### Searching crystals that contain indium for a target minimum direct gap

Which of these 14 crystals that contain indium has a minimum direct gap of 1.561 eV, within 0.060 eV? We calculate the minimum direct gap one candidate at a time with LDA in Quantum ESPRESSO. The crystal structures were relaxed beforehand with r2SCAN. The table gives the known mean atomic mass of each candidate.

```
candidate   structure  mean atomic mass (u)
Sc3AlInN5          Cm                  34.7
Sc3Al2InN6       Pmm2                  32.3
MgGaInS4          R3m                  48.2
InBN2           P-4m2                  38.4
Al3In2AsP4        R3m                  50.9
AlGa4In3P8         Pm                  56.1
Ga2In3P5           C2                  63.9
InAlN2         Pna2_1                  42.5
LiInSi2O6        C2/c                  27.4
YScIn2N4         P4mm                  52.4
ScAl2InN4        P3m1                  33.7
Y3Sc2InN6        P2/m                  46.3
AlGaIn2P4         R3m                  56.3
Sc2AlIn2N5        R3m                  41.7
```

Previous calculations on crystals that contain indium show a pattern: where the mean atomic mass is higher, the minimum direct gap is mostly smaller. This steers our choice.

The first candidate is Sc2AlIn2N5, and it gives 2.166 eV.

Too high. Going to a higher mean atomic mass, we tried MgGaInS4 (48.2 u) and got 0.884 eV.

The straight line through the last two results reaches the target at a mean atomic mass of about 44.8 u, so Y3Sc2InN6, with 46.3 u, is next. It comes out at 0.472 eV.

For Y3Sc2InN6 the result moved away from the target, which shows that the mean atomic mass alone does not settle it. The search continues. Since we fell short, the next candidate is InAlN2, whose mean atomic mass is lower at 42.5 u. It comes out at 1.586 eV.

So this is the crystal we were looking for, and the search ends after four runs.